The task is to find the biaxial strain in the (001) plane at which YSc6InN8 (Cmmm) has a mean nearest-neighbour distance of 2.279 Å, to within 0.003 Å. The answer is sought through vdW-DF-cx calculations in SIESTA. Only the settings 0, +1.5, +3 and +4.5 % may be used for the runs.

The initial run is made at +4.5 % and gives 2.297 Å.
The value so far is too high. Since stretching a crystal usually moves its atoms apart, the next setting is +3 %, which gives 2.280 Å.
That result lies within the tolerance, and the search is complete.